### Screening films with (11-20) faces for a target surface energy

Which of 12 films with (11-20) faces reaches a surface energy of 1.388 J/m², within 0.050 J/m²? To answer this, I computed the surface energy of one candidate at a time with EAM in LAMMPS 22 Jul 2025. The mean nearest-neighbour distance of every candidate is known from earlier calculations and is given in the following table.

```
candidate        crystal structure    film  mean nearest-neighbour distance (Å)
NiCu(11-20)                   R-3m   7.5 Å                                2.487
Al(11-20)                      hcp  21.5 Å                                2.804
TaWMo(11-20)                  P3m1   6.8 Å                                2.726
AlCu(11-20)                WC type   8.4 Å                                2.613
CoAg(11-20)                   R-3m   6.7 Å                                2.567
Al2NiAg(11-20)                 R3m   7.1 Å                                2.616
FeNiCu(11-20)                 P3m1   5.0 Å                                2.461
Ag3Au(11-20)                  R-3m   7.2 Å                                2.782
AlCoCu(11-20)                 P3m1   6.7 Å                                2.521
AlCu2Ag2(11-20)                R3m   4.2 Å                                2.606
Ag6Au(11-20)                   R-3   3.8 Å                                2.733
AgPt(11-20)                WC type   4.2 Å                                2.625
```

For films with (11-20) faces, previous results indicate that the surface energy is mostly lower when the mean nearest-neighbour distance is larger. This guided my selection. I began with Al(11-20) and found a surface energy of 0.982 J/m². Since the result is below the target, the next candidate was TaWMo(11-20), with a smaller mean nearest-neighbour distance of 2.726 Å. This gave 2.292 J/m². A linear estimate from the last two results places the target near a mean nearest-neighbour distance of 2.780 Å. The nearest remaining candidate is Ag3Au(11-20), with 2.782 Å, which gave 1.100 J/m². Drawing a straight line through the two most recent points, I expect the target at a mean nearest-neighbour distance of roughly 2.768 Å. I therefore calculated Ag6Au(11-20), whose mean nearest-neighbour distance of 2.733 Å is the closest left, and obtained 1.169 J/m². The search did not yield a crystal with the target value of 1.388 J/m². From the trend in my results and the rule I followed, the mean nearest-neighbour distance of such a crystal should lie between 2.726 Å and 2.733 Å, but no candidate that I have not yet computed falls there. The closest was Ag6Au(11-20), with 1.169 J/m².